## Which biaxial strain in its plane gives PbSe (single layer) the minimum direct gap we want

The question here is at which biaxial strain in its plane the minimum direct gap of PbSe (single layer) reaches 1.88 eV, within 0.01 eV. We answer it with HSE06@PBE calculations in GPAW. These calculations start from structures that had already been relaxed with PBEsol. Only a fixed set of settings is available for runs, namely 0, +1.2, +2.4 and +4.8 %.

Our first run is at 0 %, with a result of 1.59 eV. With the first run at one end of the range and its value too low, the remaining choices all lie on one side. Running +1.2 % gives 1.67 eV.

A straight line through the last two runs reaches the target at about +4.4 %. The nearest available setting is +4.8 %, which gives 1.88 eV. The target of 1.88 eV is met within the tolerance, and the search ends here.